Which of these 10 crystals of space group R3m reaches a minimum direct gap of 2.903 eV, within 0.090 eV? We find out by running HSEsol in VASP on one candidate after another. The structures used here had already been relaxed with PBEsol.

For each candidate we already know the mean atomic mass, shown in the table below.

```json
[
  {"candidate": "AlBP2", "mean atomic mass (u)": 25},
  {"candidate": "CaScTlN2", "mean atomic mass (u)": 63},
  {"candidate": "AlBN2", "mean atomic mass (u)": 16},
  {"candidate": "AlBAs2", "mean atomic mass (u)": 47},
  {"candidate": "Al2BiSb", "mean atomic mass (u)": 96},
  {"candidate": "AlGa3AsP3", "mean atomic mass (u)": 50},
  {"candidate": "ScInSeS", "mean atomic mass (u)": 68},
  {"candidate": "HgZnTe2", "mean atomic mass (u)": 130},
  {"candidate": "CdHgTeSe", "mean atomic mass (u)": 130},
  {"candidate": "Al2CS", "mean atomic mass (u)": 25}
]
```

Earlier results give a guide for crystals of space group R3m: when the mean atomic mass is higher, the minimum direct gap is mostly smaller.

We begin with AlBN2, which gives 5.196 eV. Above the target, so we choose Al2BiSb, whose mean atomic mass of 96 u is higher, and obtain 1.037 eV. A linear estimate from the last two results points to a mean atomic mass of roughly 60 u. The closest remaining candidate is CaScTlN2, at 63 u, which gives 2.882 eV. That does it: CaScTlN2 gives 2.882 eV, within tolerance, after three runs.